### The volume per atom of HfNiSi (half-Heusler) as a function of biaxial strain in the (001) plane

Calculations with PBE, run in Quantum ESPRESSO 7.5, are used to locate the biaxial strain in the (001) plane at which the volume per atom of HfNiSi (half-Heusler) comes to 16.12 Å³, with a tolerance of 0.02 Å³. Calculations are available at -2.25, -1.5, -0.75 and 0 % and at no other settings.

A first calculation is made at 0 % and returns 16.28 Å³. The value so far is too high. Since stretching a crystal usually gives it more volume, the next setting is −1.5 %, which gives 15.97 Å³.

Fitting a straight line to the last two runs gives an estimate of about −0.77 % for the target. With −0.75 % as the nearest available setting, the result is 16.12 Å³. With this result inside the tolerance, the search stops here, having taken three runs.